The question is which of 10 bismuth-doped crystals has a substitution energy of 2.833 eV, within 0.200 eV. The substitution energy is calculated with PBEsol in the unnamed code, one candidate at a time. The distance to the site's neighbours of every candidate is available from previous calculations, listed below.

| candidate | crystal structure | defect | mean distance to neighbours (Å) |
|---|---|---|---|
| SiSn | R3m | Bi-doped, cell of 32 atoms | 2.869 |
| SiB3 | Imma | Bi-doped, cell of 64 atoms | 2.202 |
| TiO2 | I4_1/amd | Bi-doped, cell of 30 atoms | 2.157 |
| ZnGeAs2 | I-42d | Bi-doped, cell of 32 atoms | 2.745 |
| Ru4Si3Ge | R3 | Bi-doped, cell of 32 atoms | 2.850 |
| Ag2GeS3 | Cmc2_1 | Bi-doped, cell of 36 atoms | 2.643 |
| Ta3Nb5N8 | Pm | Bi-doped, cell of 32 atoms | 2.394 |
| Zn3TeSeS | P3m1 | Bi-doped, cell of 36 atoms | 2.633 |
| CdCu2SiTe4 | I-42m | Bi-doped, cell of 32 atoms | 2.681 |
| V | bcc | Bi-doped, cell of 32 atoms | 2.733 |

Looking at earlier results for bismuth-doped crystals, the ones with a larger distance to the site's neighbours mostly show a lower substitution energy, so the distance to the site's neighbours serves as a guide in the choice. The calculation for Bi-doped SiSn, the first candidate, gives 0.601 eV. That is too low, so the next candidate should have a smaller distance to the site's neighbours: Bi-doped Ag2GeS3, with 2.643 Å. It gives 1.048 eV. Too low. A smaller distance to the site's neighbours should help, so Bi-doped Zn3TeSeS is next, with a distance to the site's neighbours of 2.633 Å, and it gives 2.925 eV. So this crystal is the one, found after three runs.